**Setting the basal-plane Drude plasma energy of PdTe (NiAs type) through the choice of strain along [0001] under uniaxial stress**

Calculations with PBEsol in Quantum ESPRESSO determine at which strain along [0001] under uniaxial stress the basal-plane Drude plasma energy of PdTe (NiAs type) reaches 5.868 eV within 0.020 eV. Runs exist for -3.6, -2.4, -1.2 and 0 % and for no other setting.

The first run, at -2.4 %, gives 5.712 eV. The value is too low. Since a single run gives no direction, a second run follows at 0 %, giving 5.490 eV. From a straight line through the last two results, the target lies at about -4.1 %. We run at -3.6 %, the nearest setting available, and obtain 5.866 eV. This lies within tolerance, so the search stops after three runs.